## CdF2 (fluorite): finding the share of Cd replaced by Sr that gives a target band gap

This section finds the share of Cd replaced by Sr that gives CdF2 (fluorite) a band gap of 8.3 eV, within 0.4 eV. All runs used HSE06@PBE as implemented in GPAW. We took the structures from earlier relaxations with PBEsol. Only 0, 25, 50, 75 and 100 % are available as settings for the runs.

The first run, at 0 %, gives 5.1 eV. The first run, at one end of the range of settings, gave a value below the target. All remaining settings lay on one side of it. We therefore ran 50 % next, which gave 6.1 eV. The step was in the right direction but too short. A run at 75 % gives 7.1 eV. We went further in the same direction, to 100 %. This gives 9.1 eV. No available setting reaches 8.3 eV within the tolerance. The two neighbouring settings 75 % and 100 % give results on either side of it. Of these, 100 % is closer, with 9.1 eV. Linear interpolation places the target at about 90 %.